To find which of 8 crystals that contain lead has a minimum direct gap of 2.4 eV within 0.1 eV, I calculated the candidates one by one using VASP at the PBE+rVV10L level.

The table below lists the formation energy of each candidate, taken from earlier calculations.

```
candidate          structure  formation energy (eV/atom)
Pb6Te3SeS2              P31m                     -0.3154
Sr2TiPbO6               P4mm                     -2.4455
PbTiO3      cubic perovskite                     -2.3966
HgPbI4                  R-3m                     -0.6720
CdPbI4                  R-3m                     -0.8410
HfPbO3      cubic perovskite                     -2.6260
Pb2TeSe                 P3m1                     -0.3092
HfPbO3                  P4mm                     -2.6452
```

Earlier results for crystals that contain lead show that those with a higher formation energy mostly have a smaller minimum direct gap, and I used this to guide the choice.

A first calculation for CdPbI4 gave 2.2 eV. As the result was below the target, the next candidate needed a lower formation energy. PbTiO3, with -2.3966 eV/atom, gave 1.6 eV. PbTiO3 did not follow the expected trend, and its result lies further from the target. Factors other than the formation energy evidently play a part. With the result too low, a lower formation energy was called for, and HfPbO3 (P4mm) (-2.6452 eV/atom) came next, giving 2.6 eV. I estimated the required formation energy at about -2.5955 eV/atom with a straight line through the last two points. HfPbO3 (cubic perovskite), at -2.6260 eV/atom, was the closest match left and gave 2.4 eV. With this result inside the tolerance, this crystal is the one sought, found after four runs.